Searching crystals of space group P-43m that contain selenium for a chosen band gap

Which of 9 crystals of space group P-43m that contain selenium has a band gap of 0.9 eV, within 0.1 eV? We calculate the band gap for one candidate at a time, with PBE in the unnamed plane-wave code. The volume per atom of every candidate is known from earlier calculations. Here they are.

| candidate | volume per atom (Å³) |
|---|---|
| Be4TeSe3 | 18.6 |
| Zn4SeS3 | 21.0 |
| CdHg3Se4 | 30.4 |
| TiMoSe4 | 27.8 |
| SnSe4 | 26.8 |
| Cd3HgSe4 | 30.0 |
| Mg3CdSe4 | 27.6 |
| Zn3BeSe4 | 21.9 |
| Zn4Se3S | 22.6 |

For crystals of space group P-43m that contain selenium, earlier results link volume per atom and band gap. Where the volume per atom is larger, the band gap is mostly smaller. This helps us pick candidates.

1. Our first choice is TiMoSe4. The calculated band gap is 0.0 eV.
2. Too low. We need a smaller volume per atom, so we take Zn4Se3S (22.6 Å³). It gives 1.3 eV.
3. The value is above the target. Next comes SnSe4, whose volume per atom is larger at 26.8 Å³. The result is 0.0 eV.

The search ends here without a match. From the results so far and the rule behind the search, the wanted crystal should have a volume per atom between 22.6 Å³ and 26.8 Å³. No untried candidate falls in that range. The closest result was that of Zn4Se3S, at 1.3 eV.